The aim is to find the biaxial strain in the (001) plane at which the volume per atom of Fe (bcc) reaches 11.463 Å³, within 0.020 Å³. This is determined from PBE calculations in Quantum ESPRESSO 7.5. The available settings are limited to 0, +1, +2 and +3 %.

At 0 %, the first calculation gives 11.400 Å³. The value so far is too low. Since stretching a crystal usually gives it more volume, the next setting is +2 %, which gives 11.623 Å³.

The linear estimate from the last two runs is about +0.6 %. The closest setting that can be run is +1 %, and it gives 11.509 Å³. The search ends without a setting inside the tolerance. Of the two neighbours 0 % and +1 %, which bracket 11.463 Å³, the closer result comes from +1 %, with 11.509 Å³. Interpolating linearly between them gives about +0.6 %.

The table lists the runs above in the sequence in which they were made.

| strain (%) | volume per atom (Å³) |
|---|---|
| 0 | 11.400 |
| 2 | 11.623 |
| 1 | 11.509 |